Which biaxial strain in the (0001) plane gives SiC (wurtzite) a maximum zone-centre phonon frequency without LO shift of 849 cm⁻¹, within 1 cm⁻¹? We find out by calculation with rSCAN in GPAW. Runs are available only at -1.5, -0.75, 0, +0.75 and +1.5 %.

We begin at -1.5 %. The result is 863 cm⁻¹. The first run used an extreme setting. Its value is too high. Only settings on one side remain. The next run uses 0 %. It gives 849 cm⁻¹. This falls within the tolerance. No further runs are needed.